## Selecting from crystals that contain tantalum by density

Of 12 crystals that contain tantalum, which reaches a density of 15.1 g/cm³ (tolerance 0.3 g/cm³)? Each candidate is calculated in turn with PBE in VASP. Known in advance for all candidates: the mean atomic mass.

```
candidate   structure  mean atomic mass (u)
K3TaO3           Cmcm                  49.5
Ta3I2          P6/mmm                 159.3
Li2TaO2        P6/mmm                  45.4
TaH5              R3m                  31.0
Ta2C3           P-3m1                  79.6
Ta2SN4             P1                  64.3
TaVN2          P4/mmm                  65.0
TaRu2           P-62m                 127.7
TaMo3      Cu3Au type                 117.2
Ta3Mo          P4_122                 159.7
Ta2H5          P4/mmm                  52.4
Hf2TaN2        P4/mmm                 113.2
```

For crystals that contain tantalum, mean atomic mass and density have mostly risen together in earlier results: a higher mean atomic mass, a higher density. Candidates are picked accordingly. First candidate: Ta3I2, with a density of 6.9 g/cm³. Being below the target, this result points to a crystal with a higher mean atomic mass. Ta3Mo, whose mean atomic mass is 159.7 u, gives 15.1 g/cm³. This crystal meets the target within tolerance, found after two runs. End of search.